# Search among crystals that contain aluminium for a given band gap

Among 11 crystals that contain aluminium, one with a band gap of 1.5 eV, within 0.1 eV, is sought. The band gap is obtained with vdW-DF-C09 in SIESTA, one candidate per run. The crystal structures were relaxed with PBE before these calculations. For each candidate, the mean atomic mass is available in advance:

| candidate | mean atomic mass (u) |
|---|---|
| AlWN2 (P3m1) | 59.71 |
| AlAs (zinc blende) | 50.95 |
| YAlBN3 (P3m1) | 28.12 |
| Sc3Al2BN6 (P3m1) | 23.64 |
| AlAgPtIr (P4mm) | 130.54 |
| LaAl2BiO6 (P-3m1) | 49.78 |
| Al5GaSb2As3P (Pm) | 58.66 |
| Al3Ni2 (P-3m1) | 39.67 |
| La2YAl3O9 (P-3m1) | 39.44 |
| Al2Ga3As5 (R3m) | 63.77 |
| Al2In2Sb3P (Pmm2) | 84.98 |

The candidates are crystals that contain aluminium. For such crystals that contain aluminium, earlier results link a higher mean atomic mass with a smaller band gap in most cases. The choice relies on this link. AlWN2 is calculated first and gives 0.0 eV. To bring the value up, Sc3Al2BN6 is calculated next, with a lower mean atomic mass of 23.64 u. It yields 2.7 eV. Fitting a straight line to the last two points gives a target mean atomic mass near 39.67 u. Al3Ni2, with 39.67 u, is the nearest candidate left and gives 0.0 eV. Joining the two most recent results by a straight line indicates a mean atomic mass of about 30.76 u. Among those left, YAlBN3 (28.12 u) lies nearest and gives 1.5 eV. With this result the target of 1.5 eV is met, and the search stops after four runs.